A crystal is sought among 10 crystals of three elements whose effective electron mass lies within 0.010 mₑ of 0.129 mₑ. The candidates are calculated in turn with PBEsol, run in VASP 6.6.1.

For each candidate, the table lists the band gap obtained in earlier calculations.

| candidate | structure | band gap (eV) |
|---|---|---|
| Mg3SO2 | P-3m1 | 0.4 |
| SrPb3S4 | Pm-3m | 0.3 |
| Sr2SnO4 | I4/mmm | 2.8 |
| ScInN2 | Imma | 0.7 |
| Na4H3F | Pm-3m | 3.7 |
| La5ScO9 | P3m1 | 3.3 |
| Al8Sb7As | Fmm2 | 1.0 |
| HfGe5N8 | Pm | 1.6 |
| Li4NF | I4_1/a | 2.2 |
| BaTeSe | Cc | 0.4 |

For crystals of three elements, earlier results indicate that a larger band gap mostly goes with a larger effective electron mass. The search uses this relation.

First, Mg3SO2 is calculated, with an effective electron mass of 0.283 mₑ. The result is above the target. The next candidate should have a smaller band gap, and SrPb3S4 (band gap 0.3 eV) gives 0.125 mₑ. SrPb3S4 meets the target with 0.125 mₑ, after two runs.